### Reaching a set strain normal to the plane in CaCN2 (R-3m) by varying the biaxial strain in the (0001) plane

Which biaxial strain in the (0001) plane puts the strain normal to the plane of CaCN2 (R-3m) at -0.42 %, within 0.05 %? Calculations with PBEsol in CP2K settle it. Runs are only available at -1, -0.5, +0.5 and +1 %.

I started at +0.5 % and got -0.27 %. The value is too high, and since a crystal that is stretched in a plane usually gets thinner across it, the next run uses +1 %. It gives -0.54 %. There is no setting that hits -0.42 %. It falls between the results of the adjacent settings +0.5 % and +1 %, both outside the tolerance. Closest: +1 %, with -0.54 %. By linear interpolation the target corresponds to about +0.78 %.